Searching among crystals of space group P1 for a target formation energy

Which of 9 crystals of space group P1 has a formation energy of -2.17 eV/atom, to within 0.07 eV/atom? To answer this, the formation energy is calculated with SevenNet-0 in SevenNet for one candidate at a time. Each candidate is listed below with its mean atomic mass, which does not need to be calculated.

\begin{tabular}{lr}
\hline
candidate & mean atomic mass (u) \\
\hline
Al3GaIn2N6 & 38.70 \\
Si2GeSn3Se12 & 79.59 \\
Cd10Hg2Te10SeS & 121.35 \\
NaLi7HfO6 & 23.07 \\
Y2Al2GaInN6 & 41.70 \\
K2Li8TaNbO10 & 25.80 \\
Si3GeN4O2 & 24.49 \\
Si2GeSn3S12 & 48.31 \\
Si2GeSn3O12 & 37.61 \\
\hline
\end{tabular}

In earlier results for crystals of space group P1, the mean atomic mass and the formation energy mostly rise together, those with a higher mean atomic mass having a higher formation energy. This serves as a guide to the choice.

Cd10Hg2Te10SeS is calculated first and gives -0.45 eV/atom. Since the value exceeds the target, the next candidate should have a lower mean atomic mass. The choice falls on Si2GeSn3S12 (48.31 u), which gives -0.37 eV/atom. Contrary to the rule of thumb, the calculation for Si2GeSn3S12 moves the result away from the target, so factors other than the mean atomic mass must play a part. The search continues. To lower the result, the search moves to a lower mean atomic mass, selecting NaLi7HfO6 (23.07 u). The value obtained is -2.16 eV/atom. With this value, the crystal meets the target of -2.17 eV/atom and the search is complete after three runs.